Question: at which biaxial strain in the (0001) plane does the density of Ge3Sn (P-3m1) reach 5.31 g/cm³, within 0.01 g/cm³? Calculations with PET-OMat-S in UPET answer it. Runs are possible only at the following settings: -1.6, -0.8, 0, +0.8 and +1.6 %.

At 0 % the first run gives 5.17 g/cm³. -0.8 % is chosen next, because the value is too low and stretching a crystal usually lowers its density. It gives 5.24 g/cm³. A straight line through the last two runs reaches the target at about -1.60 %. The nearest available setting is -1.6 %, which gives 5.31 g/cm³. That is within the tolerance. The search stops here, after three runs.

The runs above, listed in the order in which they were carried out:

```
strain (%)  density (g/cm³)
0                      5.17
-0.8                   5.24
-1.6                   5.31
```